Target for MnPS3 (single layer): an ionisation energy of 5.38 eV, within 0.01 eV. I change the biaxial strain in its plane and calculate each setting with PBE in VASP. I can only run the calculations at -1.5, -0.75, 0, +0.75 and +1.5 %.

First setting tried: 0 %. Result: 5.32 eV. The value is below the target. To find out which way to move, I ran +1.5 %, which gives 5.44 eV. Drawing a straight line through the last two points puts the target near +0.75 %. At +0.75 %, the nearest available, the result is 5.38 eV. Close enough to 5.38 eV. Search done.